The question is which pressure brings the volume per atom of Ru2Mo2CN3 (P3m1) to 10.124 Å³, within 0.030 Å³. It is answered by PBE calculations carried out with VASP. Runs are available at 0, 4, 8 and 12 GPa and at no intermediate or further settings.

The first calculation is done at 0 GPa and gives 10.490 Å³. Because pressure lowers the volume per atom, a value that is too high indicates which side to search. The next setting was 4 GPa, and the result was 10.300 Å³.

Drawing a straight line through the last two points puts the target near 7.7 GPa. The run at 8 GPa, the nearest available setting, gives 10.126 Å³. This meets the target: at 8 GPa, the value is 10.126 Å³.